We want to know at what pressure the volume per atom of Sc2SeO2 (I4/mmm) comes to 13.738 Å³, give or take 0.080 Å³. To find out, we run PBEsol in the unnamed plane-wave code. The settings we are able to run are 0, 5, 10 and 15 GPa, and no others.

At 0 GPa, our first calculation gives 14.410 Å³. We know that pressure lowers the volume per atom. With the current value too high, that points towards 5 GPa, and the run there gives 13.793 Å³. That is close enough to 13.738 Å³, and the search ends after two runs.